Among 11 crystals of two elements, a crystal with a density of 15.915 g/cm³, within 0.500 g/cm³, is sought. The candidates are calculated individually with PET-OMat-S in UPET.

The table below gives the known mean atomic mass for every candidate.

```
candidate,mean atomic mass (u)
CrTe (rock salt),89.80
LuIr (CsCl type),183.59
Cd2Pt (antifluorite),139.97
Fe3Ni2 (P4/mmm),56.98
Al7Ni (Fmmm),30.95
CoSb3 (Im-3),106.05
TiCu (WC type),55.71
PtTe2 (CdI2 type),150.09
SiGe4 (Imma),63.72
Si3Ge (P2/m),39.22
HfOs (CsCl type),184.36
```

Earlier results for crystals of two elements show that those with a higher mean atomic mass mostly also have a higher density. This relation guides the choice of the next candidate. The first result, for Al7Ni, is 3.377 g/cm³. The result is too low, so a crystal with a higher mean atomic mass is taken next: LuIr, with a mean atomic mass of 183.59 u. It gives 16.165 g/cm³. This crystal therefore meets the requirement, and the search concludes after two runs.